The aim was to find which of 14 crystals of space group Pmmm had a formation energy of -1.810 eV/atom, within 0.070 eV/atom. The formation energy was calculated for one candidate at a time with HSE06 in the unnamed plane-wave code.

Earlier calculations had already given the mean nearest-neighbour distance of every candidate. These values are listed below.

| candidate | mean nearest-neighbour distance (Å) |
|---|---|
| Hf3TiN4 | 2.21 |
| Hf3VN4 | 2.22 |
| InNiCuPd | 2.66 |
| NiCuPdSb | 2.65 |
| HfTa3C4 | 2.23 |
| AlInSe2 | 2.63 |
| TiTa3C4 | 2.20 |
| Ni2CuSn | 2.61 |
| Cu2AuPd6Sn3 | 2.77 |
| ZrHf3N4 | 2.25 |
| CoCuAuSn | 2.66 |
| Ni5Cu4Pd3Sn4 | 2.66 |
| NiCuPd4Sn2 | 2.70 |
| ZrTa3C4 | 2.23 |

The choice was guided by earlier results for crystals of space group Pmmm, in which a larger mean nearest-neighbour distance mostly went with a higher formation energy. For AlInSe2, the first candidate, the formation energy came out as -0.549 eV/atom. Since the value exceeded the target, Hf3TiN4, with its smaller mean nearest-neighbour distance of 2.21 Å, was taken next, giving -1.760 eV/atom. This crystal met the target within the tolerance, so the search ended here.